I am looking for the biaxial strain in the (0001) plane at which the mean nearest-neighbour distance of VSiC2 (P3m1) comes to 1.886 Å (within 0.001 Å), using PBEsol in VASP. For this question I am limited to the settings -1.6, -0.8, 0, +0.8 and +1.6 %, and I cannot place runs between them.

At -0.8 % I get 1.892 Å. The value so far was too high. Since stretching a crystal usually moves its atoms apart, I moved to -1.6 %, on the side this points to, and obtained 1.886 Å. That is close enough to the target of 1.886 Å, and the search ends here.